# Locating a crystal with a set Fermi velocity among crystals of space group C2/m

Which of 12 crystals of space group C2/m has a Fermi velocity of 4.2 ×10⁵ m/s, within 0.1 ×10⁵ m/s? Candidates are run in turn with r2SCAN in the unnamed code. Prior to these calculations, all structures had been relaxed with PBEsol.

Values of mean atomic mass, available for all candidates, are given in the following table.

```
candidate  mean atomic mass (u)
CoPd2Rh                      94
NiPd                         83
CoPt2Rh                     138
AlCo                         43
CoNi2Rh                      70
Co2NF                        38
CoRhIr2                     137
RhIr3                       170
FePd                         81
FeNi                         57
IrRu                        147
CoRh                         81
```

For crystals of space group C2/m, earlier results link a higher mean atomic mass to a mostly higher Fermi velocity. The next candidate is chosen on that basis.

First candidate: CoPd2Rh. Calculated Fermi velocity: 3.6 ×10⁵ m/s. Too low. Moving to a higher mean atomic mass, CoRhIr2 (137 u) is calculated and yields 4.3 ×10⁵ m/s. The search ends here with this crystal. Total: two runs.